This memo sets out a search for the biaxial strain in the (0001) plane giving LiAlO2 (R-3m) a band gap of 6.104 eV within 0.060 eV, using LDA calculations in Quantum ESPRESSO 7.5. The geometries used here are those obtained from an earlier relaxation with PBEsol. The settings that can be calculated are -2.4, -1.2, 0, +1.2 and +2.4 %. Values in between cannot be run.

The initial run was made at 0 % and gave 6.406 eV. The value is above the target. With only one point the direction is unknown, so we tried -2.4 %, which gives 6.973 eV. A straight line through the last two runs reaches the target at about +1.3 %. The nearest available setting is +1.2 %, which gives 6.064 eV. The result is within tolerance of the target of 6.104 eV, and the search closes here.